## Finding the biaxial strain in the (001) plane that gives V6GaSi (Pm-3) the wanted density

For V6GaSi (Pm-3) we search for the biaxial strain in the (001) plane that gives a density of 6.269 g/cm³ within 0.020 g/cm³. Each run is a MACE-MPA-0 calculation in MACE. Calculations can be done at -1.5, 0, +1.5 and +3 %, and at no other setting.

Starting point: 0 %, which gives 6.378 g/cm³. The value so far is too high. Since stretching a crystal usually lowers its density, the next setting to try is +1.5 %, which gives 6.267 g/cm³. That is close enough to 6.269 g/cm³ to count, so the search ends after two runs. If we interpolate between the runs, the setting for exactly 6.269 g/cm³ comes out near +1.47 %.